Finding the thickness of a film with (111) faces at which Ag2O (Pn-3m) reaches a target minimum direct gap

Calculations with PBE+D3(BJ) in CP2K are used to find the thickness of a film with (111) faces at which the minimum direct gap of Ag2O (Pn-3m) equals 0.37 eV to within 0.02 eV. Structural relaxation had already been done with PBEsol, and the calculations use those structures. Within this work, runs are possible at 5.4, 8.1, 10.9 and 13.6 Å and at no other settings.

With 5.4 Å as the first setting, the result is 0.71 eV. A value that is too high at an end of the range leaves just one direction to go. So the search moves to 10.9 Å. This run gives 0.37 eV. This meets the target: at 10.9 Å, the result is 0.37 eV, reached after two runs.